Finding the biaxial strain in the (111) plane that gives SiC (zinc blende) the wanted in-plane stress

We're searching for the biaxial strain in the (111) plane that gives SiC (zinc blende) an in-plane stress of -13.44 GPa, plus or minus 1.00 GPa, by running rSCAN in GPAW at several settings. Runs exist for -2, -1, +1 and +2 %. Those are the only settings we can pick from.

At -1 %, the first calculation comes out at -6.48 GPa. The current value is too high. It is known that more stretching needs more tensile stress. Following that, the next setting is -2 %, with a result of -13.54 GPa. This is close enough to the target of -13.44 GPa, and we can stop. An interpolation between the runs puts an exact -13.44 GPa at roughly -1.99 %.